The task is to find, among 10 crystals that contain niobium, a crystal with a maximum zone-centre phonon frequency without LO shift of 643 cm⁻¹ within 30 cm⁻¹. We calculate one candidate after another with PBE, using the unnamed plane-wave code. The table below lists the volume per atom for each candidate, taken from earlier calculations.

| candidate | structure | volume per atom (Å³) |
|---|---|---|
| Nb2AsP | Imm2 | 16.9 |
| NbWO5 | I4mm | 18.6 |
| BaCaNb2O6 | P4/mmm | 13.5 |
| TaNbAl2Pb4O12 | I4/mmm | 12.5 |
| NbAl5 | P6_322 | 16.4 |
| TaNb3C3 | R3m | 12.5 |
| NbAlO4 | C2/m | 12.1 |
| TaNb2Sb3 | Cm | 21.4 |
| TaNb2Bi3 | Cm | 23.3 |
| NbSiC2 | P6_3mc | 12.4 |

For crystals that contain niobium, earlier results link a larger volume per atom to a lower maximum zone-centre phonon frequency without LO shift in most cases, and this guides the choice.

The search opens with NbAl5, which gives 358 cm⁻¹. The value falls short of the target. We therefore try NbAlO4, which has a smaller volume per atom of 12.1 Å³, and obtain 902 cm⁻¹. Drawing a straight line through the last two points, we find the target at a volume per atom of roughly 14.1 Å³. We choose BaCaNb2O6, whose volume per atom of 13.5 Å³ lies closest, and obtain 651 cm⁻¹. That is close enough to 643 cm⁻¹, and the search ends with this crystal.